The question is at what share of Ba replaced by Sr the lattice parameter a of Ba2NaLiH6 (Fm-3m) equals 5.7488 Å, give or take 0.0100 Å. Each run is a PBE calculation in VASP. Keep in mind that runs are restricted to 0, 25, 50, 75 and 100 %.

We start at 50 % and get 5.7267 Å. That is too low. One run alone does not tell which way to go, so the next is at 75 %. It gives 5.6617 Å. The result moved away from the target, so we go to the other side, at 0 %, and get 5.8473 Å. The target is crossed somewhere between 0 % and 50 %, so we try 25 %. The result is 5.7881 Å. No available setting hits 5.7488 Å. It lies between the results of the neighbouring settings 25 % and 50 %, and both miss the tolerance. Closest is 50 % at 5.7267 Å. By linear interpolation, the target would be reached at about 41 %.